The question is which of 12 films with (11-20) faces has a surface energy of 0.359 J/m², within 0.070 J/m². The surface energy is calculated with PBE in VASP 6.6.1, one candidate after the other. The table lists the mean nearest-neighbour distance of each candidate from earlier calculations.

```
candidate          crystal structure    film  mean nearest-neighbour distance (Å)
Sn2SbCl(11-20)                  R-3m   6.7 Å                                 2.94
AlGaInP3(11-20)                 P3m1   4.0 Å                                 2.35
In2SbP(11-20)                   R-3m   4.0 Å                                 2.64
Mg3ZnO4(11-20)                  P3m1   8.2 Å                                 1.94
FePd(11-20)                  WC type   5.4 Å                                 2.50
TaC(11-20)                    P6_3mc   5.1 Å                                 2.03
Zn4CdTe2S3(11-20)                R3m   8.3 Å                                 2.39
GaAuAsP(11-20)                   R3m   3.9 Å                                 2.35
CdTe(11-20)                 wurtzite  11.7 Å                                 2.82
Al2Ga2C3(11-20)                 R-3m   6.7 Å                                 1.97
ZnCdTeSe(11-20)                  R3m   8.8 Å                                 2.54
NiPt(11-20)                     R-3m   6.8 Å                                 2.54
```

For films with (11-20) faces, earlier results link the two properties. Those with a larger mean nearest-neighbour distance mostly have a lower surface energy. The next candidate is chosen on this basis.

The first candidate is Mg3ZnO4(11-20). Its surface energy comes out as 1.207 J/m². Above the target, so we move to a larger mean nearest-neighbour distance. AlGaInP3(11-20) has 2.35 Å and gives 0.538 J/m². A straight line through the last two results puts the target at a mean nearest-neighbour distance of about 2.46 Å. Among those left, FePd(11-20) comes nearest (2.50 Å). It gives 1.550 J/m². Against the rule of thumb, FePd(11-20) moved away from the target. Other factors than mean nearest-neighbour distance matter too. We go on. Since the value is too high, we look for a larger mean nearest-neighbour distance. CdTe(11-20) has 2.82 Å. It gives 0.174 J/m². This falls short. The next candidate, In2SbP(11-20), has a smaller mean nearest-neighbour distance of 2.64 Å. Its result is 0.353 J/m². This is the one that was looked for. The search stops after five runs.